At what strain along [0001] under uniaxial stress does the band gap of Si3N4 (P31c) reach 4.43 eV, within 0.01 eV? Calculations with PBEsol in VASP 6.6.1 answer this. The settings that can be computed are -0.8, 0, +0.8 and +1.6 %.

The first run, at +1.6 %, gives 4.73 eV.

The first run sat at the edge of the available settings. It came out too high. Settings on only one side are left to try. The run with 0 % gives 4.54 eV.

By a straight line through the last two results, the target lies at about −0.93 %. −0.8 % is the nearest setting that can be used. It gives 4.44 eV.

This is within the tolerance of the target. The search ends.